The aim is to find the pressure at which KScZr2O6 (Amm2) has a lattice parameter c of 5.802 Å, to within 0.020 Å. Calculations use MACE-MPA-0 in MACE 0.3.16. Only the settings 0, 4, 8 and 16 GPa can be computed, and the search is restricted to them.

The search begins at 0 GPa, which gives 6.139 Å. The value so far is too high. Since pressure usually shortens the lattice parameters, the next run moves to 8 GPa. It gives 5.944 Å. A linear estimate from the last two runs puts the target near 13.8 GPa. We run at 16 GPa, the closest available setting, and obtain 5.804 Å. With this, the target is met and the search is complete.